### Crystals that contain cobalt: selection by Sommerfeld coefficient

The task is to find, among 9 crystals that contain cobalt, one with a Sommerfeld coefficient of 2.0 mJ/(K²·mol of atoms) to within 0.5 mJ/(K²·mol of atoms). Candidates are calculated one by one with PBEsol+DMFT in w2dynamics 1.1.5 on the bands of Quantum ESPRESSO 7.5. All structures used here had first been relaxed with PBEsol. The DMFT results are for the paramagnetic state at 600 K. Values of the quasiparticle mass enhancement from earlier calculations are given for each candidate in the table below.

| candidate | structure | mass enhancement |
|---|---|---|
| AlCo3 | Cu3Au type | 2.0 |
| Co7Pt | Fm-3m | 2.3 |
| Al7Co3Ni2Pt2 | P2/m | 1.5 |
| LiCo2Si | Heusler | 1.4 |
| TiCo3 | Cu3Au type | 1.6 |
| Co5Ni4 | I4/mmm | 2.4 |
| Co3Ni2IrRu2 | Pmmm | 1.9 |
| CoRu5Sn6 | C2/m | 1.9 |
| CoW | Pmma | 1.2 |

In earlier results for crystals that contain cobalt, those with a larger quasiparticle mass enhancement have mostly shown a larger Sommerfeld coefficient. The search makes use of this.

Starting with CoRu5Sn6, one obtains 6.1 mJ/(K²·mol of atoms). The value lies above the target, so Al7Co3Ni2Pt2, whose quasiparticle mass enhancement of 1.5 is smaller, is calculated next, giving 2.2 mJ/(K²·mol of atoms). The result falls within the tolerance of the target, so this is the crystal being sought.